Which of 8 films that contain mercury has an ionisation energy of 6.04 eV within 0.03 eV? Candidates are calculated one at a time with r2SCAN in VASP.

Mean nearest-neighbour distance for each candidate, from earlier calculations:

| candidate | crystal structure | film | mean nearest-neighbour distance (Å) |
|---|---|---|---|
| Cd2HgS3(11-20) | P3m1 | 4.1 Å | 2.4652 |
| HgS(110) | zinc blende | 10.4 Å | 2.5168 |
| Hg5TeSe4(100) | I-4m2 | 4.4 Å | 2.6164 |
| MgHg2S3(11-20) | P3m1 | 6.2 Å | 2.4486 |
| CdHg4S5(100) | Imm2 | 8.3 Å | 2.4872 |
| ZnHg2Te3(010) | Imm2 | 20.6 Å | 2.7067 |
| CdHgS2(100) | Pca2_1 | 10.8 Å | 2.4788 |
| ZnHgTeSe(11-20) | R3m | 6.5 Å | 2.5120 |

The choice of candidate follows a trend seen in earlier results for films that contain mercury. There, a larger mean nearest-neighbour distance mostly comes with a lower ionisation energy.

1. ZnHg2Te3(010) is calculated first. Its ionisation energy is 5.16 eV.
2. The result is below the target, so the next candidate has a smaller mean nearest-neighbour distance: Cd2HgS3(11-20), at 2.4652 Å. It gives 6.03 eV.

This crystal is the one sought. The search is complete.